This section finds the strain along [11-20] under uniaxial stress giving PtSnS4 (P3m1) a volume per atom of 20.446 Å³, within 0.009 Å³, using PBE+D3(BJ) calculations in VASP. Calculations are available only at -2.4, -1.6, -0.8 and 0 %.

The first run, at 0 %, gives 20.499 Å³. Value so far: too high. Physically, stretching a crystal usually gives it more volume. The search therefore moves to -0.8 %, with the result 20.441 Å³.

The result matches 20.446 Å³ within the tolerance. The search ends after two runs. Interpolating between the calculated points gives about -0.731 % for exactly 20.446 Å³.